This brief records a search for the pressure that brings the maximum zone-centre phonon frequency without LO shift of ScInN2 (R-3m) to 622 cm⁻¹, to within 1 cm⁻¹, using r2SCAN as implemented in the unnamed code. Results can be obtained at 0, 2, 4, 6 and 8 GPa. Intermediate or additional settings are not available.

The first run, at 0 GPa, gives 600 cm⁻¹. An extreme setting was used for the first run, and the resulting value fell short of the target. The remaining settings all lie on one side of it. Of these, 2 GPa came next and gave 608 cm⁻¹. On a linear estimate from the last two runs, about 5.5 GPa is required. The run at 6 GPa, closest to this, gives 622 cm⁻¹. The value is sufficiently close to the target of 622 cm⁻¹, and the search is complete after three runs.